Finding the biaxial strain in the (001) plane that gives Cs2AgBiCl6 (Fm-3m) the right volume per atom

The aim here is to find the biaxial strain in the (001) plane at which the volume per atom of Cs2AgBiCl6 (Fm-3m) reaches 30.880 Å³, within 0.050 Å³. Calculations with r2SCAN in VASP provide the answer. Runs are available at -2.25, -1.5, -0.75 and 0 % and at no other settings.

To begin with, a run at -1.5 % gives 30.984 Å³. It is known that stretching a crystal usually gives it more volume. Since the value found so far is too high, the search shifts accordingly to -2.25 %, where the result is 30.716 Å³. The search closes without a match. The target of 30.880 Å³ lies between the results for -2.25 % and -1.5 %, two adjacent settings, but both miss by more than the tolerance allows. Of the pair, -1.5 % comes nearest with 30.984 Å³. Interpolating linearly between them puts the target at about -1.79 %.